Of 10 crystals of four elements, which reaches an effective electron mass of 0.601 mₑ (tolerance 0.020 mₑ)? Each candidate is calculated in turn with PW91 in VASP 6.6.1. The crystal structures were relaxed beforehand with PBE. Band gap of each candidate, from earlier calculations:

| candidate | structure | band gap (eV) |
|---|---|---|
| SrCaSn2O6 | P4/mmm | 1.218 |
| Li2TaAsO6 | R3 | 2.696 |
| CsInSO | Pmm2 | 0.303 |
| Al2GaInSb4 | P-4m2 | 0.296 |
| BaSrHf2O6 | Imm2 | 3.844 |
| NaCa2Nb3O10 | P4/mmm | 1.554 |
| Tl12Br8NF | P4/m | 1.036 |
| Hf2SiSnO8 | Pc | 2.822 |
| Li2NbBiO6 | R-3 | 1.267 |
| Cs2TlMoF6 | Fm-3m | 1.713 |

For crystals of four elements, band gap and effective electron mass have mostly risen together in earlier results: a larger band gap, a larger effective electron mass. Candidates are picked accordingly.

First run on Li2TaAsO6: 0.718 mₑ.

A smaller band gap should lower the result. Candidate Cs2TlMoF6 (1.713 eV) gives 0.599 mₑ.

This crystal meets the target within tolerance, found after two runs. End of search.